### Shear strain between [110] and [001] as a control parameter for the mean nearest-neighbour distance of Mo (bcc)

Aim of this experiment: find the shear strain between [110] and [001] that brings the mean nearest-neighbour distance of Mo (bcc) to 2.670 Å (tolerance 0.003 Å). Method: PBEsol, as implemented in Quantum ESPRESSO. In this protocol, the allowed settings are fixed to 0, +1.5, +3 and +4.5 %. Intermediate settings cannot be run.

Run 1 is made at +1.5 %. Result: 2.689 Å. This is too high, and one point alone does not tell us which way to move. The second run, at 0 %, gives 2.708 Å.

From a linear estimate through the two most recent runs, the target should lie at about +3.0 %. The next run is at +3 %, the nearest available setting, and gives 2.669 Å. The target is reached within the tolerance after three runs, and the search is complete.